We look for the biaxial strain in the (0001) plane that gives SnC (P6_3mc) a band gap of 0.895 eV, within 0.020 eV, using PBEsol calculations in GPAW. For this exercise, the available settings are limited to 0, +1, +2 and +3 %.

We start at +3 % and obtain 0.528 eV. Since the starting setting was an extreme one and its result came out too low, the search can only move in one direction. Trying +1 % gives 0.808 eV. A straight line through the last two runs reaches the target at about +0.4 %. The nearest available setting is 0 %, which gives 0.890 eV. Since this is within the tolerance, no further runs are needed. In total the search took three runs.